Using GFN1-xTB in tblite 0.8.0, we search for the biaxial strain in the (0001) plane at which the maximum zone-centre phonon frequency without LO shift of InAs (wurtzite) equals 226.4 cm⁻¹ to within 1.0 cm⁻¹. In answering this, we are restricted to the settings at which a run can be made, namely -3, -1.5, 0, +1.5 and +3 %.

The first run, at 0 %, gives 232.4 cm⁻¹.

The value is above the target, but from one run alone we cannot tell in which direction to go. A second run at -1.5 % gives 238.9 cm⁻¹.

The straight line through the two most recent runs crosses the target at about +1.4 %. Taking the closest available setting, +1.5 %, we find 226.7 cm⁻¹.

This meets the target of 226.4 cm⁻¹ within the tolerance, which brings the search to an end.